# Finding the biaxial strain in the (11-20) plane that gives LiNbO3 (R-3c) a chosen band gap

We want the band gap of LiNbO3 (R-3c) to come to 2.237 eV, give or take 0.005 eV, by changing the biaxial strain in the (11-20) plane. Each run is a calculation with LDA in SIESTA. A relaxation with PBE preceded these calculations and provided the crystal structures. Only the following settings are available for runs: 0, +0.5, +1 and +1.5 %.

At +1 %, the starting point, the result is 2.273 eV. We are above the target and do not yet know in which direction the value falls, so a second run is made at 0 %. It yields 2.335 eV.

Drawing a straight line through the last two results, we expect the target near +1.58 %. We run at +1.5 %, the closest setting available, and obtain 2.240 eV. The value falls within the tolerance, so no further runs are needed. In all, the search took three runs.